Finding the pressure at which SiO2 (P3_121) reaches a given isotopically pure lattice thermal conductivity at 300 K

We searched for the pressure that brings the isotopically pure lattice thermal conductivity at 300 K of SiO2 (P3_121) to 7.76 W/(m K) within 0.40 W/(m K), using PBEsol in VASP. Runs are available only at 0, 2, 4 and 8 GPa.

A first calculation at 0 GPa yields 5.15 W/(m K). With the first run at an extreme setting and its value too low, the search can only continue to one side. 2 GPa gives 7.87 W/(m K).

The target, 7.76 W/(m K), is met within tolerance, and the search ends. An interpolated setting of about 1.92 GPa would give exactly 7.76 W/(m K).